The aim is to find which of 8 crystals that contain boron has a maximum atomic spin moment of 1.382 μB, within 0.050 μB. The maximum atomic spin moment is calculated for one candidate at a time with PBEsol in VASP 6.6.1.

Earlier calculations give the following values of density of states near the Fermi level for the candidates.

<table>
<tr><th>candidate</th><th>structure</th><th>DOS within 0.2 eV of the Fermi level (states/eV per atom)</th></tr>
<tr><td>MnCoNi2B2</td><td>Cm</td><td>0.9</td></tr>
<tr><td>MnFe2PtB4</td><td>Pm</td><td>0.6</td></tr>
<tr><td>FeB</td><td>I4_1/amd</td><td>0.7</td></tr>
<tr><td>Mn2SiB</td><td>Pmn2_1</td><td>0.5</td></tr>
<tr><td>ErCoAuB2</td><td>I-4m2</td><td>1.6</td></tr>
<tr><td>MnB</td><td>Cmcm</td><td>0.6</td></tr>
<tr><td>MnMoB8</td><td>P2/m</td><td>0.2</td></tr>
<tr><td>FeCoB2</td><td>Pmc2_1</td><td>0.6</td></tr>
</table>

For crystals that contain boron, earlier results show that a higher density of states near the Fermi level mostly goes with a larger maximum atomic spin moment, and the choice of candidates followed this trend. The first calculation, for FeCoB2, gives 1.011 μB. Because this is too low, we move to a higher density of states near the Fermi level and calculate FeB, whose density of states near the Fermi level is 0.7 states/eV per atom. This gives 1.370 μB. The search stopped here, since this crystal gives the required value within the tolerance.